The task is to find the biaxial strain in the (11-20) plane that brings the maximum zone-centre phonon frequency without LO shift of CaSi2 (CdI2 type) to 445.31 cm⁻¹, within 1.00 cm⁻¹. Calculations with LDA in CP2K answer it. We restrict the search to -2.25, -1.5, -0.75 and 0 %, since the setup allows runs at these settings only.

Our first run uses 0 % and returns 437.99 cm⁻¹.

At the outermost setting the first run gives a value that is too low. The remaining candidates all lie on one side, and the next run, with −0.75 %, gives 445.97 cm⁻¹.

This lies within the tolerance, and the search closes after two runs.

If we interpolate between the runs, exactly 445.31 cm⁻¹ falls at about −0.688 %.